The question is: what shear strain between [001] and [110] brings the band gap of AlN (rock salt) to 4.072 eV, to within 0.040 eV? The calculations use PBEsol+D3 in PySCF 2.15.1. Before these calculations, the structures had been relaxed with PBEsol, which is a different method. Runs can be done at 0, +1.2, +2.4 and +3.6 %, and at no other setting.

The first run, at 0 %, gives 4.450 eV. The result of the first run, made at the edge of the range of settings, was above the target. This leaves settings on one side only. Of these, +1.2 % is run next, with the result 4.340 eV. The linear estimate from the last two runs is about +4.1 %. At +3.6 %, the nearest available setting, the result is 4.008 eV. Since the target falls between the values at +1.2 % and +3.6 %, we try +2.4 %, between these two settings. The result is 4.187 eV. Here the search stops without success. The closest result is 4.008 eV, from +3.6 %. It is one of two neighbouring settings, +2.4 % and +3.6 %, whose results lie on either side of the target of 4.072 eV. Neither is within the tolerance. A straight line between these two results meets the target at about +3.2 %.